The question is which of 10 zinc-doped crystals has a substitution energy of −0.653 eV, within 0.050 eV. The substitution energy is calculated with PBE in CP2K 2026.2, one candidate at a time.

The following table gives, for each candidate, the change in volume per atom obtained in earlier calculations.

```
candidate	crystal structure	defect	change in volume (%)
CuP2	P2_1/c	Zn-doped, cell of 24 atoms	1.475
AlPt	P2_13	Zn-doped, cell of 32 atoms	0.157
Al2Ru	Fddd	Zn-doped, cell of 24 atoms	0.032
Ga3Sb2As	P3m1	Zn-doped, cell of 24 atoms	-0.660
HgSe	P3_221	Zn-doped, cell of 24 atoms	-2.724
BaAlGe	P-6m2	Zn-doped, +2.25% biaxial strain in the (0001) plane, cell of 24 atoms	-0.429
Al2PN	P3m1	Zn-doped, cell of 36 atoms	0.054
GaInSb2	P-4m2	Zn-doped, cell of 32 atoms	-0.435
GaInAs2	P-4m2	Zn-doped, cell of 32 atoms	-1.614
MgAl3	Cmmm	Zn-doped, cell of 32 atoms	-1.079
```

Among zinc-doped crystals, a larger change in volume per atom has mostly come with a higher substitution energy in earlier results, which guides the selection.

First, Zn-doped MgAl3 is calculated, giving −0.099 eV. Too high. Moving to a smaller change in volume per atom, the next candidate is Zn-doped GaInAs2 (−1.614 %), which gives 0.350 eV. The rule of thumb fails for Zn-doped GaInAs2, whose result moved away from the target, so more than the change in volume per atom is at work. The search goes on. Since the result lies above the target, the next candidate should have a smaller change in volume per atom. The choice is Zn-doped HgSe (−2.724 %), giving −0.665 eV. This crystal matches the target, and the search ends here.